Target: a uniaxial stress of 2.7 GPa ± 0.3 GPa for Cu3SeS2 (P-6m2). The setting varied is strain along [0001] under uniaxial stress, and each run is a PBEsol calculation in VASP. The available settings are limited to -2.4, -1.2, +1.2 and +2.4 %.

A first calculation at +2.4 % returns 3.5 GPa. It is known that more stretching needs more tensile stress. As the value at this point was too high, -1.2 % was chosen next and returned -1.9 GPa. Since the results at -1.2 % and +2.4 % bracket the target, the next run is at +1.2 %, which gives 1.8 GPa. The settings +1.2 % and +2.4 % are adjacent, and their results bracket 2.7 GPa. Neither is close enough, so no setting is accepted. The nearest result is 3.5 GPa, from +2.4 %, and a straight line between the two points crosses the target at about +1.8 %.